At which pressure does the Debye temperature of KYS2 (R-3m) reach 375 K, to within 2 K? Calculations with PBEsol in Quantum ESPRESSO answer the question. The available runs cover 0, 2, 4 and 6 GPa and nothing in between.

Starting from 2 GPa, the calculation gives 363 K.

The value is below the target. One point gives no direction, so we try 4 GPa next and get 376 K. The value meets the target of 375 K within the tolerance. The search is complete after two runs.